**Candidates among crystals that contain bismuth for a wanted minimum direct gap**

The question was which of these 15 crystals that contain bismuth has a minimum direct gap of 1.316 eV, give or take 0.040 eV. I ran the candidates one by one with LDA in CP2K. Below is what earlier calculations give for the volume per atom of each candidate.

```
candidate           volume per atom (Å³)
YBi2ClO4 (P4/mmm)                  16.00
ZrTiCo2Bi2 (P-4m2)                 18.07
SnPbBi2O6 (R-3)                    15.64
YBiSe2S (R3m)                      25.81
AlBiO3 (P6_3/mmc)                  12.58
Bi2SeO2 (I4/mmm)                   18.14
BiO2 (C2/c)                        13.92
AlBiTeSe2 (R3m)                    25.79
Bi2Sb2Te2Se3S (Pm)                 27.76
BiSb3Te2Se4 (Cm)                   27.87
CuBiSCl2 (Cmcm)                    20.35
Bi2Sb2Te3S3 (R3m)                  27.73
BiSb3Te3S3 (Cm)                    27.21
GeSnBi4Te8 (C2/m)                  31.70
AlBBiAs (R3m)                      21.18
```

For crystals that contain bismuth, earlier results show a clear trend. A larger volume per atom usually means a smaller minimum direct gap. So I picked candidates with that in mind.

1. AlBiTeSe2 came first, with a result of 0.623 eV.
2. That falls short. A crystal with a smaller volume per atom should help, so I ran SnPbBi2O6, whose volume per atom is 15.64 Å³. It gave 1.424 eV.
3. From the last two results, a linear estimate suggests a volume per atom of about 17.01 Å³. So I ran YBi2ClO4, whose volume per atom of 16.00 Å³ is closest. That gave 1.343 eV.

This one fits, so I stopped here.